Using PBEsol in Quantum ESPRESSO 7.5, I searched for the strain along [111] under uniaxial stress at which the calculated phonon-limited hole mobility at 300 K across the stress of AlP (zinc blende) equals 172.8 cm²/(V s) to within 5.0 cm²/(V s). For the mobility, the bands were fitted to HSE06 in VASP, and the electron–phonon couplings come from a GGA in Quantum ESPRESSO. Calculations can be carried out only at the following settings: -1, 0, +1 and +2 %.

The first run, at 0 %, gave 96.3 cm²/(V s). With the result below the target and no direction yet known, I tried +2 % next, which gave 173.2 cm²/(V s). With this value inside the tolerance, I stopped the search after two runs in total. Between the computed settings, 172.8 cm²/(V s) would be reached exactly at approximately +1.99 %.